For HgPt3 (Cu3Au type) I looked for the biaxial strain in the (111) plane that gives a minimum optical phonon frequency of 101.66 cm⁻¹, accepting a deviation of up to 0.30 cm⁻¹. The calculations were done with PBEsol in VASP. The settings open to me are -0.8, 0, +0.8 and +1.6 %. Nothing in between can be run.

Starting point: 0 %, with a result of 101.13 cm⁻¹.
The value is below the target. With only one point I cannot tell which way to move, so I ran a second calculation at -0.8 %, which gives 101.77 cm⁻¹.
That meets the target within tolerance. I ended the search after two runs.
Exactly 101.66 cm⁻¹ would need about -0.663 %, interpolated between the runs.